At which pressure does the volume per atom of Cs2InCuI6 (Fm-3m) reach 37.5 Å³, within 0.2 Å³? This is answered by calculations with MACE-MPA-0+D3(BJ) in MACE. We can perform runs at 0, 1, 2 and 4 GPa, but at no other settings.

A first calculation at 0 GPa returns 39.0 Å³.

The value so far is too high. Since pressure lowers the volume per atom, the next run moves to 1 GPa, which gives 37.5 Å³.

The deviation from the target is now within the tolerance. The search therefore ends after two runs.